We looked among 9 elemental crystals for one whose Debye temperature came to 185 K, within 10 K, calculating one candidate after another with PBE+D3 in CP2K 2026.2. The table below shows the mean nearest-neighbour distance for every candidate, taken from earlier calculations.

| candidate | structure | mean nearest-neighbour distance (Å) |
|---|---|---|
| Te | P3_221 | 2.94 |
| In | I4/mmm | 3.33 |
| Te | P3_121 | 2.95 |
| Au | fcc | 2.90 |
| Al | fcc | 2.83 |
| As | Pm-3m | 2.72 |
| Sn | I4/mmm | 3.35 |
| Ge | diamond | 2.49 |
| Cu | fcc | 2.53 |

This rule held for elemental crystals in earlier results: those with a larger mean nearest-neighbour distance mostly had a lower Debye temperature. It shaped the order of the search.

1. In was calculated first. Its Debye temperature came to 97 K.
2. Since the value was below the target, Te (P3_121) was tried next, with a smaller mean nearest-neighbour distance of 2.95 Å. The result was 185 K.

This was the crystal in question, since its value lay within the tolerance of the target.